To find the biaxial strain in the (001) plane that gives SrTiO3 (cubic perovskite) a band gap of 1.768 eV (within 0.010 eV), I ran Quantum ESPRESSO 7.5 with PBEsol at several settings. The calculations can only be done at 0, +1.5, +3 and +4.5 %, so those are the values to pick from.

I began with a run at +3 %. It came out at 1.707 eV.

That was below the target, and one run can't show the direction. A second run at +4.5 % gave 1.653 eV.

A straight line through the last two runs reaches the target at about +1.3 %. The nearest available setting is +1.5 %. It gave 1.772 eV.

So +1.5 % does it, with 1.772 eV. In total I needed three runs.